We search for the biaxial strain in the (0001) plane at which the mean nearest-neighbour distance of La2O3 (P-3m1) reaches 2.4042 Å within 0.0020 Å, using PBEsol calculations in VASP. The available settings are limited to -3, -2, -1 and 0 %.

We start at 0 % and obtain 2.4176 Å.

The current value is too high. Since stretching a crystal usually moves its atoms apart, the next run uses -2 % and gives 2.3884 Å.

The last two runs define a straight line that meets the target at about -0.9 %. We therefore calculate at -1 %, the nearest option, which gives 2.4029 Å.

This lies within the tolerance of the target, and the search ends here.